Calculations with LDA, performed in VASP, are used to locate the shear strain between [100] and [010] at which In2TeS (Fmmm) has a mean nearest-neighbour distance of 2.7783 Å, within 0.0006 Å. Calculations are available only at the following settings: 0, +1.2, +2.4 and +3.6 %.

An initial run is made at +3.6 %, and it gives 2.7721 Å.

Since the first run already used an extreme setting and its result came out too low, there was no choice about the direction of the next step. That step was +2.4 %, with a result of 2.7769 Å.

The change was in the right sense but too small, and the search proceeds further, to +1.2 %, where the result is 2.7799 Å.

No setting met the target. The results at +1.2 % and +2.4 %, which are neighbouring settings, bracket 2.7783 Å, yet neither lies within the tolerance. The closer of the two is +2.4 %, at 2.7769 Å, and a straight-line interpolation between them reaches the target near +1.8 %.